# Setting the elastic constant C33 of B2PN (P-4m2) by biaxial strain in the (001) plane

This memo tracks a search on B2PN (P-4m2). The biaxial strain in the (001) plane is varied until the elastic constant C33 is 501.4 GPa within 2.0 GPa. All runs use PBEsol in Quantum ESPRESSO 7.5. Runs are possible at -1.5, -1, -0.5 and 0 % only.

Run 1 at -1.5 % gives 515.0 GPa.

Run one was made at an extreme setting and came out too high. That leaves settings on one side only. -0.5 % is next, with a result of 489.5 GPa.

By a straight line through the last two results, the target lies at about -0.97 %. Closest setting: -1 %. It gives 501.0 GPa.

This is within the tolerance. The search ends after three runs.